Among 11 crystals that contain gallium, which one reaches a formation energy of -0.4799 eV/atom within 0.0600 eV/atom? PBEsol calculations in Quantum ESPRESSO test one candidate at a time.

Earlier calculations give the volume per atom of each candidate:

```
candidate     structure  volume per atom (Å³)
AlGa5As6           P31m                 22.73
GaInSbP              Pm                 26.72
Al3GaAs2N2          R3m                 15.92
Al2Ga3Sb3As2       Imm2                 26.25
AlGaB2P4          P-42m                 15.56
Sc5GaN6          P4/mmm                 10.90
Ga2InSbAs2         Imm2                 26.24
GaIn2Cu3Se6       P-4m2                 23.13
Sc2GaN3            P3m1                 13.14
GaAuMo2          P4/mmm                 15.27
AlGaAg2O4         P-3m1                 11.46
```

Among crystals that contain gallium, a larger volume per atom has mostly gone with a higher formation energy in earlier results, and the search uses this as a guide.

First comes Sc2GaN3. Its formation energy is -1.3617 eV/atom. To raise the result, a crystal with a larger volume per atom is taken: AlGa5As6 (22.73 Å³). Its result is -0.3229 eV/atom. Too high, so the search moves to a smaller volume per atom. The choice is Al3GaAs2N2, with 15.92 Å³, which gives -0.4409 eV/atom. This is the crystal that was looked for, and the search stops here.